A crystal with the target ionisation energy among films with (100) faces

The aim of this search is an ionisation energy of 6.941 eV within 0.100 eV among 11 films with (100) faces. The ionisation energy of each candidate was calculated individually with PBE in Quantum ESPRESSO.

Earlier calculations provide the band gap for each candidate, as listed in the following table.

| candidate | crystal structure | film | band gap (eV) |
|---|---|---|---|
| Sr2ZrHfO6(100) | I4/m | 11.6 Å | 3.85 |
| ZnCu2PbS4(100) | I-4 | 5.5 Å | 0.66 |
| AlIn4P5(100) | I-4 | 13.9 Å | 1.02 |
| CdPb2As2(100) | Cmc2_1 | 4.5 Å | 0.78 |
| Si2Ge(100) | C2/m | 11.8 Å, H-capped | 1.01 |
| GaIn4As3P2(100) | Imm2 | 8.5 Å | 0.89 |
| CdPbTe2(100) | Pmn2_1 | 9.1 Å | 0.83 |
| BeO(100) | P4_2/mnm | 11.6 Å | 5.70 |
| TiGeO4(100) | Cmmm | 13.0 Å | 1.65 |
| Zn3Te2S(100) | I-4m2 | 6.3 Å | 1.38 |
| SrI2(100) | Pnma | 12.6 Å | 3.88 |

I picked the next candidate using a trend seen in earlier results for films with (100) faces, where those with a larger band gap mostly also have a higher ionisation energy. The ionisation energy of SrI2(100), the first candidate, is 6.311 eV. Since the result falls short of the target, the next candidate has a larger band gap. I took BeO(100) (5.70 eV) and obtained 6.884 eV. This crystal is therefore the one I was looking for.